This part of the data set records a search for the strain along [001] under uniaxial stress that brings the c-axis product of resistivity and mean free path of In2Au (antifluorite) to 10.742 ×10⁻¹⁶ Ω m², to within 0.010 ×10⁻¹⁶ Ω m², using calculations with PBEsol in GPAW 26.7.0. Calculations in this data set can be run only at -1, -0.5, +0.5 and +1 %, and no intermediate settings are available.

The search begins at +0.5 %, where the result is 10.822 ×10⁻¹⁶ Ω m². The result is too high, but one run cannot show which way the setting should change, so the next calculation is done at −1 %. It gives 10.989 ×10⁻¹⁶ Ω m². A linear estimate from the last two runs places the target near +1.22 %, so the next run is made at the nearest available setting, +1 %. It yields 10.744 ×10⁻¹⁶ Ω m². With this the search was complete, since the result is within the tolerance.